The task is to find, among 15 crystals that contain tungsten, a crystal whose volume per atom is 10.89 Å³ within 0.30 Å³. Calculations with PBEsol in the unnamed plane-wave code treat one candidate after another.

The table below gives the known mean atomic mass of every candidate.

```
candidate	structure	mean atomic mass (u)
RuW	WC type	142.5
Ta2WMoC4	Pmm2	86.2
Cs2WBr6	Fm-3m	103.2
V2W3C5	P-6m2	71.3
TaWMo2	Heusler	139.2
CuW	R-3m	123.7
TaW3	P4_2/mmc	183.1
CrW3C2N2	Fmm2	81.9
TaNb2WC4	P4/mmm	74.8
Ti3Ta2WSi2	Pm	93.2
WSnO5	Cm	54.6
TaAlWMo	F-43m	121.9
Al5W	R-3c	53.1
VW3Si6Ge2	C2/m	76.4
VWC2	P-3m1	64.7
```

The choice of candidate follows a pattern seen earlier for crystals that contain tungsten. Where the mean atomic mass is higher, the volume per atom is mostly larger as well. The calculation for TaW3, the first candidate, gives 16.36 Å³. To lower the result, we choose RuW, whose mean atomic mass of 142.5 u is lower. The calculation gives 14.53 Å³. Based on a straight line through the last two values, the target lies at a mean atomic mass of approximately 61.7 u. The closest candidate not yet calculated is VWC2, at 64.7 u, and its result is 9.77 Å³. The last two results, joined by a straight line, reach the target at a mean atomic mass of about 83.0 u. Next comes CrW3C2N2, the closest left at 81.9 u, which gives 9.67 Å³. The result for CrW3C2N2 moved away from the target, against the rule of thumb. So the mean atomic mass is not all that counts, and the search continues. Since the value falls short of the target, Ti3Ta2WSi2 follows, with a higher mean atomic mass of 93.2 u. It yields 15.62 Å³. A straight line through the last two results puts the target at a mean atomic mass of about 84.2 u. Of the remaining candidates, Ta2WMoC4 comes nearest, with 86.2 u, and it gives 10.75 Å³. The search stops here, since this crystal meets the requirement. It took six runs.